For Cd2TeSe (P3m1), which biaxial strain in the (0001) plane gives a maximum zone-centre phonon frequency without LO shift of 160.58 cm⁻¹, within 0.40 cm⁻¹? We answer this with calculations in VASP, using PBE. Only the settings -3, -1.5, 0, +1.5 and +3 % are available for calculation.

We begin at 0 %, which gives 163.69 cm⁻¹.

Too high, then. Since one run alone does not indicate the direction, we make a second at +3 % and obtain 160.43 cm⁻¹.

The value lies inside the tolerance, so the search finishes with two runs.